The biaxial strain in the (001) plane is sought at which HfVO4 (P-42_1m) has a mean nearest-neighbour distance of 1.9386 Å within 0.0005 Å. Each run is a PBEsol calculation in VASP 6.6.1. Calculations are available only at -2, -1, 0, +1 and +2 %.

At +2 %, the first result is 1.9399 Å. So far the value is too high, and stretching a crystal usually moves its atoms apart. This points to +1 %, which gives 1.9387 Å. The target 1.9386 Å is met within the tolerance, which ends the search after two runs.